In this example, the biaxial strain in the (100) plane is sought at which the volume per atom of Na4CuAuP2 (C2/m) reaches 21.667 Å³, within 0.060 Å³. The question is answered by calculations with PBE in VASP. The choice of settings is limited, since a run can be set up only at -1.5, 0, +1.5 and +3 %.

At 0 %, the first run gives 20.846 Å³. The result obtained so far is too low. This can be corrected by using the fact that stretching a crystal usually gives it more volume. On that basis +3 % is chosen, giving 21.690 Å³. The required accuracy has been reached, and the search is finished with two runs.